This section asks which biaxial strain in the (001) plane gives SiGeSn2O8 (P2/m) a minimum direct gap of 1.52 eV, within 0.02 eV, and answers it with PBE calculations in Quantum ESPRESSO. The geometries come from an earlier relaxation with PBEsol. Calculations can be done at -3, -2, -1 and 0 % and at no other setting.

The first value, obtained at −2 %, is 1.82 eV. With the value too high and the direction unknown after one run, the next run is at −3 %. It yields 2.02 eV. The direction of the last step was wrong. A run on the other side, at −1 %, gives 1.66 eV. A linear estimate from the last two runs puts the target at about −0.2 %. The nearest available setting, 0 %, gives 1.53 eV. This agrees with 1.52 eV to within the tolerance, and the search is complete.